Finding the pressure at which SiO2 (P4_12_12) reaches a target lattice parameter c

Calculations with PBEsol in VASP 6.6.1 are used to determine the pressure at which the lattice parameter c of SiO2 (P4_12_12) equals 7.0163 Å, within a tolerance of 0.0400 Å. Runs are available at 0, 1.5, 3 and 6 GPa and at no other settings.

At 6 GPa, the calculation yields 6.3012 Å. It is known that pressure usually shortens the lattice parameters. With the present value too low, the search therefore continues with 1.5 GPa, and the result is 6.7434 Å. From the last two runs, a linear estimate gives about -1.3 GPa. The next run is made at 0 GPa, the setting closest to it, with the result 7.0354 Å. With this value the target of 7.0163 Å is met within the tolerance, and the search is finished.